## Reaching a target density in Zr4MoC5 (R-3m) through the strain along [0001] under uniaxial stress

The task is to find the strain along [0001] under uniaxial stress that gives Zr4MoC5 (R-3m) a density of 7.07 g/cm³ within 0.01 g/cm³. Each run is a PBEsol calculation in VASP. Calculations can only be done at 0, +0.8, +1.6 and +2.4 %.

The first run is at 0 % and gives 7.12 g/cm³.

So far the value is too high. The next setting follows from the fact that stretching a crystal usually lowers its density, which points to +1.6 %. Its result is 7.07 g/cm³. This is close enough to 7.07 g/cm³, and the search ends after two runs.